For AlN (zinc blende), the aim is a minimum direct gap of 4.145 eV, within 0.030 eV, and the quantity to be varied is the biaxial strain in the (111) plane. The calculations were carried out at the PBE level in FLEUR MaX-R8.1. Calculations are, however, available only at -2, -1, 0, +1 and +2 %, so the answer must be drawn from these settings alone.

The calculation at 0 % returns 3.963 eV. This is too low, and a single run does not show in which direction to proceed, so a second run is made at +1 %. It gives 3.746 eV. Drawing a straight line through the two most recent results, one expects the target at roughly -0.8 %. At -1 %, the nearest available setting, the value is 4.063 eV. Continuing in the same direction to -2 %, one obtains 4.145 eV. The target of 4.145 eV is thereby met to within the tolerance, and the search stops here.